Problem: determine the biaxial strain in the (0001) plane that gives WSiC2 (P3m1) a mean nearest-neighbour distance of 1.9375 Å ± 0.0007 Å. Method: MACE-MPA-0, as run in MACE. Only the settings -0.75, 0, +0.75 and +1.5 % can be computed.

We begin at 0 %, which yields 1.9277 Å. So far the value is too low. It is known that stretching a crystal usually moves its atoms apart. The search therefore moves to +0.75 %, with the result 1.9327 Å. From a linear estimate based on the last two runs, the target should be reached at roughly +1.47 %. The nearest available setting is +1.5 %, so the next run is made there. It gives 1.9378 Å. This meets the target: at +1.5 %, the value is 1.9378 Å. The search took three runs.